# Screening of crystals that contain titanium by formation energy

A formation energy of -2.5786 eV/atom, within 0.0900 eV/atom, was sought among 10 crystals that contain titanium by calculating one candidate at a time with PBEsol in VASP 6.6.1.

The mean nearest-neighbour distance of each candidate, as known from earlier calculations, is listed in the following table.

```
candidate   structure  mean nearest-neighbour distance (Å)
Ti4CN           I-4m2                                2.057
Ti2Cu          I4/mmm                                2.671
ZrTiSnPbO6        R3m                                2.034
CaZrTiPbO6       Aem2                                2.022
BaTiPbO4         I4mm                                2.153
LiTi2Te4       spinel                                2.638
Ti2C            Fd-3m                                2.089
Ti4SN4O            Cm                                1.907
TiTaWN3         P-62m                                2.051
ZrTiO4           Cmmm                                1.986
```

In the search, use was made of the tendency, seen in earlier results for crystals that contain titanium, of a larger mean nearest-neighbour distance to go mostly with a higher formation energy.

A value of -0.6932 eV/atom was obtained for the first candidate, LiTi2Te4. Too high a result led to the choice of a crystal with a smaller mean nearest-neighbour distance, namely BaTiPbO4 (2.153 Å), which yielded -2.5387 eV/atom. With this, the sought crystal was found after two runs in total.